Goal: find, among 13 nitrogen-doped crystals, a crystal whose substitution energy is -1.219 eV within 0.300 eV. Calculations use PBE in VASP, one candidate at a time. Changes in volume per atom for each candidate, from earlier calculations:

```
candidate  crystal structure                                                              defect  change in volume (%)
Ba2ZnMoO6              Fm-3m                                           N-doped, cell of 40 atoms                 0.503
Ti3AlC2             P6_3/mmc                                           N-doped, cell of 48 atoms                -0.419
WSiC2                    R3m                                           N-doped, cell of 28 atoms                -0.687
YScTa2O8                  P2                                           N-doped, cell of 24 atoms                 1.047
HfMoC                   P3m1                                           N-doped, cell of 27 atoms                -0.273
TiSiC2                  P3m1                                           N-doped, cell of 48 atoms                -0.405
MgZn5O6                 P3m1                                           N-doped, cell of 48 atoms                 0.407
ZnS                 wurtzite                                           N-doped, cell of 36 atoms                -2.879
SnSiO4                  Cmmm                                           N-doped, cell of 24 atoms                 1.014
ZnCr2O4             I4_1/amd                                           N-doped, cell of 28 atoms                -0.351
MnO2                  P4_2nm                                           N-doped, cell of 36 atoms                 0.044
MgO                   I4/mmm  N-doped, −1.2% biaxial strain in the (001) plane, cell of 32 atoms                 0.674
SiGeO4                  Cmmm                                           N-doped, cell of 24 atoms                 0.964
```

Earlier results for nitrogen-doped crystals show that those with a larger change in volume per atom mostly have a higher substitution energy. This guides the choice among the candidates. The search starts with N-doped Ti3AlC2, whose substitution energy comes out at -1.982 eV. Since this falls short, a candidate with a larger change in volume per atom is chosen: N-doped HfMoC (-0.273 %), which returns -1.185 eV. This is the crystal we were looking for, so the search stops here.